The task in this exercise is to find the share of B replaced by Ga that brings the maximum zone-centre vibration frequency of BN (zinc blende) to 754 cm⁻¹, to within 20 cm⁻¹, using r2SCAN as implemented in VASP. Calculations are available only at the following settings: 0, 25, 50, 75 and 100 %.

To start, we try 50 %, which gives 944 cm⁻¹. The value is too high, but one result does not show the direction. A second run at 25 % gives 1035 cm⁻¹. Reversing direction to 100 % gives 686 cm⁻¹. The linear estimate from the last two runs is about 85 %. Taking the nearest setting, 75 %, we find 748 cm⁻¹. Here the result meets the target within the tolerance, and the search is complete after four runs.

Gathered in one place, the runs of this exercise are listed below in the sequence in which they were made.

```
share replaced (%)  max. vibration at Γ (cm⁻¹)
50                                         944
25                                        1035
100                                        686
75                                         748
```